### Picking a crystal by its effective hole mass among crystals of three elements

Target: an effective hole mass of 0.807 mₑ, with a tolerance of 0.040 mₑ, from a pool of 9 crystals of three elements. We calculate candidates one by one with GLLB-SC in GPAW 26.7.0. The atoms sit where a prior PBEsol relaxation put them.

We already have the band gap for all candidates from earlier calculations. Here they are.

| candidate | band gap (eV) |
|---|---|
| ZnCdSe2 (P3m1) | 1.610 |
| RbLiS (P4/nmm) | 6.087 |
| Ba3Te2Se (P3m1) | 3.423 |
| SiGe3O8 (Immm) | 4.344 |
| Ca5As3H (P6_3/mcm) | 1.427 |
| Ca2ZnN2 (I4/mmm) | 2.366 |
| TiPdSn (half-Heusler) | 0.573 |
| PbIF (P4/nmm) | 3.529 |
| LiInO2 (I4_1/amd) | 3.804 |

For crystals of three elements, earlier results point to a pattern: when the band gap is larger, the effective hole mass is mostly larger as well. We choose candidates with that in mind.

1. Starting with TiPdSn, we get 0.653 mₑ.
2. Since that is too low, we choose ZnCdSe2, with a larger band gap of 1.610 eV, and obtain 0.301 mₑ.
3. ZnCdSe2 broke the pattern and moved away from the target. Band gap is only a guide, and we continue the search. Since that is too low, we choose LiInO2, with a larger band gap of 3.804 eV, and obtain 0.976 mₑ.
4. A linear estimate through the last two points suggests a band gap near 3.255 eV. Ba3Te2Se, with 3.423 eV, is the nearest candidate left, and it gives 0.799 mₑ.

So this crystal is the one we were looking for.